The Young's modulus of 12 crystals that contain carbon is calculated one candidate at a time, with PET-MAD-S 1.6 in UPET, until one comes within 10 GPa of 83 GPa.

For each candidate, the formation energy has been determined in earlier calculations:

```
candidate   structure  formation energy (eV/atom)
TaNbCN             Cm                     -0.9249
ZrTaWC3         P-3m1                     -0.5613
Si5Ge6C          P3m1                      0.2418
Ta3NbC4          R-3m                     -0.7253
HfTiCN           P3m1                     -1.3619
V6CN2            P312                     -0.9549
Ga2InAu3C3      P-62m                      0.5013
MgCd2C3N6        C2/m                     -0.3185
Hf2V2CN3         C2/m                     -1.3579
TiTa5C6          Cmmm                     -0.8113
ZrHf2C2N         P3m1                     -1.4515
TiAlWC          P-3m1                     -0.4185
```

In selecting candidates, use was made of the observation that crystals that contain carbon with a higher formation energy mostly have a lower Young's modulus, according to earlier results.

1. ZrTaWC3 is calculated first and gives 385 GPa.
2. This result is too high, so a crystal with a higher formation energy is taken next: Si5Ge6C, with 0.2418 eV/atom. It gives 130 GPa.
3. A linear estimate based on the two most recent results suggests a formation energy near 0.3898 eV/atom. Calculated next is Ga2InAu3C3, the nearest remaining at 0.5013 eV/atom, giving 92 GPa.

The target is met by Ga2InAu3C3, at 92 GPa, after three runs.